# Matching the film height of CuI (single layer) to a goal through the strain along the line at right angles to a shortest lattice vector under uniaxial stress

The question here is at which strain along the line at right angles to a shortest lattice vector under uniaxial stress the film height of CuI (single layer) reaches 3.493 Å, within 0.007 Å. We answer it with PBE calculations in GPAW. The available settings are limited to -3, -1.5, 0, +1.5 and +3 %.

Starting at 0 %, the result is 3.422 Å. That is too low, and a single run doesn't tell us which way to go, so a second run is made at -3 %. It gives 3.492 Å. The result falls within the tolerance, so the search is finished after two runs.